# Finding the biaxial strain in the (11-20) plane that gives CoGe (R-3m) a target maximum atomic spin moment

The question is at which biaxial strain in the (11-20) plane the maximum atomic spin moment of CoGe (R-3m) reaches 0.212 μB, within 0.005 μB. I answered it with rev-vdW-DF2 calculations in VASP. Before these calculations, the geometries had already been relaxed with PBEsol. Runs are only possible at -0.5, 0, +0.5 and +1 %, so I'll stick to those.

At +1 % the first calculation gives 0.266 μB. With the first run placed at one end of the range of settings and its result too high, all remaining candidates lie on a single side. Among them, 0 % comes next, and it gives 0.209 μB. That falls inside the tolerance, and the search took two runs in total. An interpolation between the runs puts the exact value of 0.212 μB at about +0.053 %.